# GaB5As6 (Cm): finding the share of As replaced by Sb that gives a chosen formation energy

This section determines the share of As replaced by Sb at which GaB5As6 (Cm) attains a formation energy of 0.32 eV/atom, with a tolerance of 0.01 eV/atom. All runs use MACE-MPA-0 in MACE 0.3.16. The settings open to calculation are 0, 33.3, 50, 83.3 and 100 %.

The search starts at 50 %, where the value is 0.26 eV/atom.

The first result is too low. A second run at 83.3 % is needed to see the trend, and it gives 0.32 eV/atom.

With this result the target is met within the tolerance. In total the search took two runs.